The minimum direct gap of crystals of two elements: a targeted screening

The minimum direct gap of 10 crystals of two elements is to be calculated with G0W0@PBE in VASP, one candidate at a time, until one meets 5.0 eV within 0.1 eV. The crystal structures used here had been relaxed beforehand with a different method, r2SCAN+D3(BJ). The table below gives the known mean atomic mass of each candidate.

| candidate | structure | mean atomic mass (u) |
|---|---|---|
| InSe | C2/m | 96.90 |
| HfS2 | CdI2 type | 80.87 |
| LiCl | zinc blende | 21.20 |
| CuI | P-3m1 | 95.22 |
| SiS2 | Ibam | 30.74 |
| BaS2 | Cmmm | 67.15 |
| ZrSe2 | P2_1/c | 83.06 |
| CuI | zinc blende | 95.22 |
| BaS2 | I4/mmm | 67.15 |
| AuI | P4_2/ncm | 161.94 |

Earlier results for crystals of two elements show that those with a higher mean atomic mass mostly have a smaller minimum direct gap, and this guided the choice of candidates. For the first candidate, ZrSe2, the calculation gives 1.3 eV. The value falls short of the target, so the next candidate has a lower mean atomic mass. This is LiCl, with 21.20 u, and it gives 8.9 eV. With the result too high, the search moves to HfS2, whose mean atomic mass of 80.87 u is higher, and obtains 2.8 eV. This is too low, so a crystal with a lower mean atomic mass comes next: BaS2 (Cmmm), whose mean atomic mass is 67.15 u. It gives 2.8 eV. With the result too low, the search moves to SiS2, whose mean atomic mass of 30.74 u is lower, and obtains 5.0 eV. The search thus ends with this crystal as the one that was sought.